This section follows a search among 12 crystals that contain platinum for an elastic constant C12 of 189.6 GPa, within 7.0 GPa, in which the candidates are calculated one at a time with rev-vdW-DF2 in VASP.

Previous calculations have already established the volume per atom of the candidates, and these values are listed here.

| candidate | structure | volume per atom (Å³) |
|---|---|---|
| MnPt3 | Cu3Au type | 14.866 |
| PtRu3 | Cu3Au type | 13.942 |
| HfPtSi | half-Heusler | 18.674 |
| PtTe2 | CdI2 type | 25.090 |
| PtTeO | P3m1 | 16.518 |
| PtS2 | P6_3mc | 19.181 |
| PtS2 | CdI2 type | 18.132 |
| HfPtS4 | P3m1 | 20.852 |
| NbPtSe2S2 | P3m1 | 20.456 |
| Pd3Pt | Cu3Au type | 14.998 |
| Cu3Pt | Cu3Au type | 12.719 |
| NiPt3 | Cu3Au type | 14.334 |

Earlier results for crystals that contain platinum show that those with a larger volume per atom mostly have a lower elastic constant C12. This guides the choice among the candidates.

1. The search starts with PtTe2, and the result is 50.7 GPa.
2. This is too low, so a crystal with a smaller volume per atom comes next: PtS2 (CdI2 type), whose volume per atom is 18.132 Å³. It gives 62.6 GPa.
3. Since the result falls short of the target, we turn to a smaller volume per atom and take PtRu3, with 13.942 Å³, which gives 218.1 GPa.
4. A straight line through the last two results puts the target at a volume per atom of about 14.710 Å³. Of the candidates left, MnPt3 comes nearest, with 14.866 Å³, and it gives 187.1 GPa.

With this value inside the tolerance, the crystal in question has been found.